We seek the thickness of a hydrogen-capped film with (10-10) faces at which the ionisation energy of C (P6_3/mmc) comes to 2.951 eV, within 0.030 eV. Each run is a calculation with r2SCAN in VASP 6.6.1. The calculations start from structures relaxed with another method, PBE. The available runs are limited to 4.4, 8.7, 13.1 and 17.4 Å.

A first calculation at 17.4 Å gives 2.851 eV.

The opening run sat at one end of the range of settings. Its value is too low. This leaves only the settings on one side. The search continues with 13.1 Å, which yields 2.935 eV. The target is reached at 13.1 Å, where the value is 2.935 eV. This took two runs.